Our question is which of 10 crystals of space group P3m1 has a band gap equal to 2.23 eV, within a tolerance of 0.09 eV. We answer it by calculating one candidate at a time, with PBE+D3(BJ) in the unnamed plane-wave code.

For every candidate the mean atomic mass is already known, as listed in the following table.

<table>
<tr><th>candidate</th><th>mean atomic mass (u)</th></tr>
<tr><td>ZrBiSe3</td><td>107.42</td></tr>
<tr><td>CdS</td><td>72.23</td></tr>
<tr><td>ZnGaSiH</td><td>41.05</td></tr>
<tr><td>KBF3</td><td>21.38</td></tr>
<tr><td>CaPt4S8</td><td>82.84</td></tr>
<tr><td>PbI2</td><td>153.67</td></tr>
<tr><td>BaGaSnH</td><td>81.69</td></tr>
<tr><td>CdI2</td><td>122.07</td></tr>
<tr><td>Zr2BAs3</td><td>69.67</td></tr>
<tr><td>ZrF2</td><td>43.07</td></tr>
</table>

Earlier results for crystals of space group P3m1 show that those with a higher mean atomic mass mostly have a larger band gap. We use this trend to guide our choice. The first candidate is Zr2BAs3, with a calculated band gap of 0.00 eV. The result falls short of the target. Following the rule of thumb, we move to a higher mean atomic mass and calculate CdI2, whose mean atomic mass is 122.07 u. The result is 2.23 eV. Its value matches the target of 2.23 eV within the tolerance, so this crystal is the one we sought.